The aim is an effective hole mass of 0.88 mₑ for W2Mo2Se5S3 (Cm), within 0.01 mₑ. The biaxial strain in the (100) plane required is searched for with optB88-vdW in CP2K. Structures relaxed previously with r2SCAN+D3(BJ) were used for these calculations. Calculations are available for -1, 0, +1 and +2 % only.

The first calculation, at 0 %, results in 0.84 mₑ. This is too low, and the direction of the required change is not known from one run, so a second run is made at +2 %. It gives 0.76 mₑ. From the last two runs, a straight line suggests about -1.0 %. The closest setting available is -1 %, which yields 0.90 mₑ. The target of 0.88 mₑ falls between the results for -1 % and 0 %, which are adjacent settings, yet neither result is within the tolerance. -1 % comes closest, at 0.90 mₑ. A straight line between the two results gives about -0.7 %.